**Locating a crystal of specified density of states near the Fermi level among crystals that contain tungsten**

Among 16 crystals that contain tungsten, one is sought whose density of states near the Fermi level lies within 0.03 states/eV per atom of 1.00 states/eV per atom. The density of states near the Fermi level is obtained candidate by candidate from TPSS calculations in VASP 6.6.1. The crystal structures had previously been relaxed with r2SCAN.

The candidates and their known mean atomic masses are listed here.

| candidate | structure | mean atomic mass (u) |
|---|---|---|
| PtWMoSi3 | Amm2 | 93.19 |
| InWO4 | Cmmm | 60.44 |
| Ti4WC2N3 | R3m | 44.14 |
| HfWSiC | R3m | 100.61 |
| ZrHfW2Mo2 | Imm2 | 138.22 |
| ZrWSi | P-62m | 101.05 |
| WSiC2 | P3m1 | 58.99 |
| TaCo6W | P4/mmm | 89.80 |
| Pt2W3Si4 | C2/m | 117.11 |
| WMoP3N | Cm | 64.45 |
| SrNbTlWO6 | F-43m | 66.47 |
| TiWC | P3m1 | 81.24 |
| AlW | P3m1 | 105.41 |
| AlWN2 | P3m1 | 59.71 |
| KSrNbWO6 | F-43m | 49.95 |
| Ta5W3 | P2/m | 182.03 |

The choice is guided by earlier results for crystals that contain tungsten, in which a higher mean atomic mass is mostly accompanied by a higher density of states near the Fermi level.

1. The search begins with TaCo6W, which gives 0.92 states/eV per atom.
2. The result falls short of the target. The next candidate is therefore ZrWSi, whose mean atomic mass is higher at 101.05 u, and it yields 0.99 states/eV per atom.

With the target of 1.00 states/eV per atom met within the tolerance, the search ends here, after two runs, with this crystal.